### Controlling the lattice parameter a of WSnO5 (Cc) with the pressure

Using VASP 6.6.1 with MS2, we search for the pressure at which the lattice parameter a of WSnO5 (Cc) equals 12.94 Å to within 0.01 Å. For this question, results are available only for 0, 2, 4 and 6 GPa.

The first run, at 0 GPa, gives 13.03 Å. We know that pressure usually shortens the lattice parameters. With the current value too high, this points to 2 GPa as the next setting, and the run there gives 12.97 Å. We moved in the right direction but did not go far enough. The next run is at 4 GPa, further on, and gives 12.92 Å. Since the neighbouring settings 2 GPa and 4 GPa give results on either side of the target of 12.94 Å, and both fall outside the tolerance, the search cannot succeed with the settings available. The nearer result belongs to 4 GPa, at 12.92 Å. Linear interpolation between the two suggests a setting of about 3.2 GPa.